Goal: a density of 4.798 g/cm³ for SiGe3 (R3m), within 0.010 g/cm³, by varying the biaxial strain in the (10-10) plane. All runs use Tersoff in LAMMPS. Only the settings -3, -2, -1 and 0 % are available for runs.

At 0 %, the first calculation gives 4.655 g/cm³. The current value is too low. Since stretching a crystal usually lowers its density, the next run uses −1 %, which gives 4.725 g/cm³.

From a straight line through the last two results, the target lies near −2.0 %. At −2 %, the closest available setting, the result is 4.796 g/cm³. This is within the tolerance, so the search ends.